Target: a minimum direct gap of 4.36 eV for ScInB2O6 (R-3), within 0.01 eV, reached by adjusting the strain along [1-100] under uniaxial stress. Each run is a PBE calculation in CP2K. The geometries used here come from an earlier relaxation with PBEsol. Only the settings -2.4, -1.2, 0, +1.2 and +2.4 % can be used for runs.

A first run at 0 % gives 4.43 eV. This lies above the target. For a second point, the run at −2.4 % gives 4.48 eV. A straight line through the two latest results meets the target at about +3.4 %. The setting +2.4 % is taken as nearest and gives 4.28 eV. Since the target falls between the results at 0 % and +2.4 %, a setting between them, +1.2 %, is tried. It gives 4.36 eV. With this, the target of 4.36 eV is matched within the tolerance. The search ends here.